The band gap of BiSbTeSe2 (C2/m) as a function of strain along [001] under uniaxial stress

This exercise finds the strain along [001] under uniaxial stress giving BiSbTeSe2 (C2/m) a band gap of 0.284 eV, within 0.009 eV. All runs are revPBE+D3(BJ) calculations in SIESTA 5.4.2. All structures had been relaxed beforehand with PBE+D3(BJ). The calculations can be set up for the following settings and no others: -3, -2, -1 and 0 %.

We start at 0 % and obtain 0.326 eV. The first result, taken at an end of the range, was too high. This leaves only one direction open. Running with -1 % gives 0.304 eV.

The last two runs define a line that meets the target near -1.9 %. Running at -2 %, the nearest setting, gives 0.257 eV. Both neighbouring settings, -2 % and -1 %, miss the tolerance, although the target of 0.284 eV lies between their results. The search therefore reports -1 % as the closest, with 0.304 eV. Interpolating linearly between the two results gives an estimate of about -1.4 %.